Reaching a wanted volume per atom in WTeO6 (P4/mmm) by adjusting the pressure

Using r2SCAN in the unnamed code, we search for the pressure at which the volume per atom of WTeO6 (P4/mmm) equals 13.5 Å³ to within 0.1 Å³. The calculations, however, can be carried out only at 0, 5, 10 and 15 GPa, so any answer has to come from among these settings.

Our first run is made at 5 GPa and returns 13.2 Å³. So far the result is too low. Physics tells us that pressure lowers the volume per atom, and following that hint we move to 0 GPa, where the value comes out at 13.5 Å³. At 0 GPa we have 13.5 Å³, close enough to 13.5 Å³, and the search is complete after two runs.